### Finding the strain along [0001] under uniaxial stress that gives Li (R-3m) a chosen maximum zone-centre phonon frequency without LO shift

Which strain along [0001] under uniaxial stress gives Li (R-3m) a maximum zone-centre phonon frequency without LO shift of 274 cm⁻¹? A deviation of up to 1 cm⁻¹ is accepted. The maximum zone-centre phonon frequency without LO shift is calculated with BLYP in SIESTA. Only -1, 0, +1 and +2 % are open to calculation.

The first run, at 0 %, gives 278 cm⁻¹. That is too high. One run does not show which way to go, so we try +2 %. This gives 264 cm⁻¹. A straight line through the last two runs reaches the target near +0.6 %. The nearest available setting is +1 %, which gives 271 cm⁻¹. No setting meets the target of 274 cm⁻¹. The neighbouring settings 0 % and +1 % bracket it, but neither result is within the tolerance. The closer one is +1 %, with 271 cm⁻¹. A straight line between the two results reaches 274 cm⁻¹ at about +0.6 %.